The aim here is to find the strain along [001] under uniaxial stress at which the density of Ti2Ta2NbVC6 (Amm2) reaches 9.327 g/cm³ within 0.010 g/cm³, using PBEsol calculations in Quantum ESPRESSO. Runs are available at -4.5, -3, -1.5 and 0 % and at no other settings, which means the setting in question can only be one of these.

The initial run is made at -3 % and gives 9.227 g/cm³. It is known that stretching a crystal usually lowers its density. With the current value too low, this pointed the search toward -4.5 %, and the run there gave 9.322 g/cm³. This satisfies the tolerance, and the search is complete.